Question: which of 9 crystals of four elements has a bulk modulus of 149.2 GPa, within 6.0 GPa? We calculate the bulk modulus with PET-OMat-S in UPET, one candidate at a time. For every candidate, the volume per atom is available from earlier calculations. They are listed below.

| candidate | volume per atom (Å³) |
|---|---|
| Cd3CoAgRu3 (P4mm) | 16.503 |
| TiCrMoN3 (P3m1) | 9.491 |
| Al2Ga2PN3 (Pm) | 13.310 |
| InB4PN4 (R3m) | 8.678 |
| Mg3Zn2CdTe6 (P3m1) | 33.184 |
| Sr2VGaO6 (P4/mmm) | 11.996 |
| Zn2AlAgS4 (I-42m) | 20.905 |
| ZnFe2Co4Si (R-3m) | 11.312 |
| MnFeCo3Ni3 (Pmm2) | 11.098 |

Earlier results on crystals of four elements link the two properties. Where the volume per atom is larger, the bulk modulus is mostly lower, and this guides which candidate to try.

The first crystal calculated is MnFeCo3Ni3. Result: 170.8 GPa. Since that is too high, we pick a crystal with a larger volume per atom, namely Al2Ga2PN3 at 13.310 Å³. It gives 134.1 GPa. On a straight line through the last two points, the target needs a volume per atom of roughly 12.400 Å³. Nearest among those left: Sr2VGaO6, at 11.996 Å³. It gives 148.7 GPa. That fits, so the search stops with this crystal after three runs.